The search covers 12 films with (11-20) faces, with the goal of an ionisation energy of 5.565 eV to within 0.090 eV. Candidates are calculated one by one with r2SCAN as implemented in VASP.

Values of the band gap for the candidates are known from earlier calculations and are collected below.

| candidate | crystal structure | film | band gap (eV) |
|---|---|---|---|
| NaSnP(11-20) | P6_3mc | 3.9 Å | 0.964 |
| InCdSbS(11-20) | R3m | 6.6 Å | 1.435 |
| NaYS2(11-20) | R-3m | 9.8 Å | 2.249 |
| KAsF6(11-20) | R-3 | 3.7 Å | 6.778 |
| CdHgSeS(11-20) | R3m | 4.2 Å | 1.839 |
| AlGa2InSb4(11-20) | R3m | 4.4 Å | 1.375 |
| PbClF(11-20) | P6_3/mmc | 8.5 Å | 4.386 |
| MgZn4S5(11-20) | R3m | 7.8 Å | 3.258 |
| LaAlO3(11-20) | R-3c | 10.7 Å | 4.256 |
| InBSb2(11-20) | P3m1 | 8.1 Å | 0.376 |
| Mg3HgSe2S2(11-20) | P3m1 | 4.1 Å | 2.964 |
| InAgSe2(11-20) | P3m1 | 8.6 Å | 1.057 |

For films with (11-20) faces, earlier results show a general trend: where the band gap is larger, the ionisation energy is mostly higher. This trend guides the choice. The calculation for KAsF6(11-20), the first candidate, gives 9.895 eV. Since the result is above the target, a crystal with a smaller band gap is chosen next. This is InCdSbS(11-20), whose band gap is 1.435 eV, and its result is 5.328 eV. The last two results, joined by a straight line, indicate a band gap of about 1.712 eV. The next candidate is therefore CdHgSeS(11-20), whose band gap of 1.839 eV is closest, and the calculation gives 5.857 eV. The search ended without a match. Judging from the results so far and the rule that guided the search, the sought crystal should have a band gap between 1.435 eV and 1.839 eV, but none of the untried candidates falls in that range. The closest result, 5.328 eV, belonged to InCdSbS(11-20).